### Finding the pressure at which SrMgH4 (Cmc2_1) reaches a target density

At which pressure does the density of SrMgH4 (Cmc2_1) reach 2.807 g/cm³, within 0.020 g/cm³? Runs with PBE in the unnamed plane-wave code answer this. The available settings are 0, 2, 4 and 6 GPa. No other setting can be run.

A first run at 0 GPa yields 2.555 g/cm³.
It is known that pressure raises the density. Because the current value is too low, the next run used 2 GPa and obtained 2.686 g/cm³.
A straight line through the last two runs reaches the target at about 3.8 GPa. The nearest available setting, 4 GPa, gives 2.807 g/cm³.
This is within the tolerance. The search is complete after three runs.